## Which of the crystals that contain strontium has the wanted Young's modulus?

Which of 8 crystals that contain strontium has a Young's modulus of 80.1 GPa, to within 8.0 GPa? We calculate the Young's modulus for one candidate at a time, using PBEsol in VASP.

The table below lists, for each candidate, the formation energy obtained in earlier calculations.

<table>
<tr><th>candidate</th><th>structure</th><th>formation energy (eV/atom)</th></tr>
<tr><td>SrGa2Au3</td><td>P6/mmm</td><td>-0.48</td></tr>
<tr><td>SrMoS4</td><td>I4_1/a</td><td>-0.93</td></tr>
<tr><td>SrLi4Se2I2</td><td>P4/mmm</td><td>-1.37</td></tr>
<tr><td>SrWO3</td><td>cubic perovskite</td><td>-2.48</td></tr>
<tr><td>SrHf2CdO6</td><td>Fm-3m</td><td>-2.90</td></tr>
<tr><td>Sr2HfTaO6</td><td>P4/mmm</td><td>-3.22</td></tr>
<tr><td>SrRhAs</td><td>P6_3/mmc</td><td>-0.79</td></tr>
<tr><td>SrCaO2</td><td>R-3m</td><td>-2.92</td></tr>
</table>

For crystals that contain strontium, earlier results indicate that formation energy and Young's modulus mostly run against each other. A higher formation energy tends to mean a smaller value of Young's modulus, and we let this steer the search. For SrWO3, our first candidate, the result is 213.4 GPa. Since the result is too high, we choose SrRhAs, whose formation energy of -0.79 eV/atom is higher. The calculation gives 82.8 GPa. We have therefore found the crystal we were looking for, after two runs in total.